Selecting one of the arsenic-doped crystals that contain silicon by its substitution energy

The problem is to find which of 15 arsenic-doped crystals that contain silicon has a substitution energy of 1.9 eV, within 0.2 eV. The substitution energy is calculated with PBEsol in VASP, for one candidate at a time. The table below lists the change in volume per atom of the candidates, as obtained in earlier calculations.

```
candidate  crystal structure                                                                 defect  change in volume (%)
SiGe                    Imm2      As-doped, −1% biaxial strain in the (001) plane, cell of 32 atoms                 0.239
NiSi3P4                I-42m                                             As-doped, cell of 32 atoms                 0.818
LaIrSi3                 I4mm                                             As-doped, cell of 25 atoms                 0.874
CaSi2                   R-3m                                             As-doped, cell of 48 atoms                -0.098
Ca3SiO5                  R3m                                             As-doped, cell of 27 atoms                 7.253
Mg2Si           antifluorite                                             As-doped, cell of 24 atoms                 0.018
W3Si5Ge                   Cm                                             As-doped, cell of 27 atoms                 0.886
SiC5                    P3m1  As-doped, +0.75% biaxial strain in the (0001) plane, cell of 54 atoms                 1.692
Si5C                    P2/m                                             As-doped, cell of 24 atoms                 5.974
TiPt6Si2                 P-6                                             As-doped, cell of 27 atoms                 1.001
Pt2Si                 I4/mmm                                             As-doped, cell of 24 atoms                 1.454
Pd6Si2Ge               P-62m                                             As-doped, cell of 27 atoms                 0.881
WSiC2                   P3m1   As-doped, −0.5% biaxial strain in the (0001) plane, cell of 32 atoms                 1.857
PtSi                    Pnma                                             As-doped, cell of 32 atoms                 1.052
Si3GeC4                 P3m1                                             As-doped, cell of 32 atoms                 4.714
```

Since earlier results for arsenic-doped crystals that contain silicon show that a larger change in volume per atom mostly accompanies a higher substitution energy, we let the change in volume per atom guide the choice.

1. Starting with As-doped W3Si5Ge, we obtain 1.2 eV.
2. The result falls short of the target. We therefore turn to As-doped Pt2Si, whose change in volume per atom is larger at 1.454 %, and obtain 2.0 eV.

This meets the requirement, and the search is complete after two runs.